A screen of crystals that contain indium for a chosen band gap

To find a crystal with a band gap of 2.028 eV (tolerance 0.100 eV) among 9 crystals that contain indium, we calculated candidates individually with G0W0@PBE in VASP 6.6.1. Prior to these calculations, all structures were relaxed with PBEsol. Known values of the mean atomic mass for all candidates are given in the following table.

\begin{tabular}{lr}
\hline
candidate & mean atomic mass (u) \\
\hline
AlIn2N3 (I-4m2) & 49.8 \\
ScInN2 (R3m) & 46.9 \\
GaInN2 (Pmn2\_1) & 53.1 \\
AlGa2InS6 (R3) & 47.4 \\
Al3InN4 (P3m1) & 31.5 \\
YInSi2O7 (C2) & 33.8 \\
Al3InN4 (Pm) & 31.5 \\
Sc2GaInN4 (P2/m) & 41.3 \\
Al3InSb4 (P-43m) & 85.4 \\
\hline
\end{tabular}

Guided by earlier results for crystals that contain indium, candidates were chosen on the basis that a higher mean atomic mass mostly goes with a smaller band gap among them.

The first candidate, Al3InN4 (P3m1), gives a band gap of 2.587 eV. Being too high, the value calls for a higher mean atomic mass. For Sc2GaInN4, with 41.3 u, the result is 2.691 eV. Contrary to expectation, Sc2GaInN4 brought the result further away. Other factors besides the mean atomic mass play a role, and the search goes on. Next, AlGa2InS6 was chosen for its higher mean atomic mass of 47.4 u, since the previous value was too high. It yields 1.742 eV. From the last two results, a straight line meets the target at a mean atomic mass of roughly 45.6 u. Among those left, ScInN2 is nearest with 46.9 u, and its result is 1.966 eV. The search among crystals stopped here, with the sought crystal identified after four runs.